The mean nearest-neighbour distance of SnPbTeS (Pmn2_1) depends on the biaxial strain in the (010) plane. The aim is a value of 2.852 Å, within 0.001 Å. The runs use rev-vdW-DF2 in VASP 6.6.1. Calculations are available only at -3, -2, -1 and 0 %.

The first run is at 0 %. It gives 2.834 Å. The first run used an extreme setting. Its value was too low. Only settings on one side remain. The next run uses -2 %. It gives 2.850 Å. The direction is right, the step too short. The next setting is -3 %. It yields 2.856 Å. No setting meets the tolerance. The target of 2.852 Å falls between the results for -3 % and -2 %. These two settings are neighbours. -2 % comes closest, at 2.850 Å. Linear interpolation puts the target at about -2.3 %.